## Ba2CuSe3 (P-6): setting the volume per atom by pressure

Our goal here: a volume per atom of 38.06 Å³ for Ba2CuSe3 (P-6), within 0.20 Å³, by choosing the right pressure. All runs are done with PBEsol in the unnamed code. Calculations are limited to this set: 0, 1.5, 3 and 4.5 GPa.

Our starting point is 4.5 GPa, with a result of 33.32 Å³. A value that is too low has to be corrected, and because pressure lowers the volume per atom, the correction means going to 1.5 GPa. That run gives 36.13 Å³. A straight line through the last two runs reaches the target at about -0.6 GPa. The nearest setting available is 0 GPa, which gives 37.96 Å³. That falls within the tolerance, so the search is finished.